## Matching a desired effective electron mass within a set of crystals that contain nitrogen

Which of 10 crystals that contain nitrogen reaches an effective electron mass of 0.07 mₑ, within 0.01 mₑ? To answer this, I computed the effective electron mass of one candidate at a time with PBEsol+D3 in GPAW 26.7.0. For the geometries, I used structures relaxed beforehand with a different method, PBE. Earlier calculations provide the band gap for each of the candidates. These values are collected in the table below.

```
candidate      structure  band gap (eV)
Zn2SiGeN4             Pc           2.42
Al2Ga2P3N             Cm           0.93
BaZnNF            P4/nmm           1.47
Si3Ge3N8            Imm2           2.00
Mg3ZnSi2Ge2N8         P1           2.89
Mg2SiGeN4             Pc           3.16
AlGaInN3              Cm           1.17
AlIn2N3            I-4m2           0.36
MgZn3Si2Ge2N8         P1           2.69
Al2Ga2P3N             Pm           0.99
```

Earlier results for crystals that contain nitrogen show that those with a larger band gap mostly have a larger effective electron mass. I used this trend to guide the choice of candidates. My first calculation was for BaZnNF, giving 0.29 mₑ. The value exceeds the target. I therefore chose a candidate with a smaller band gap, namely AlIn2N3 (0.36 eV), and obtained 0.07 mₑ. With this result inside the tolerance, I identified this crystal as the one sought.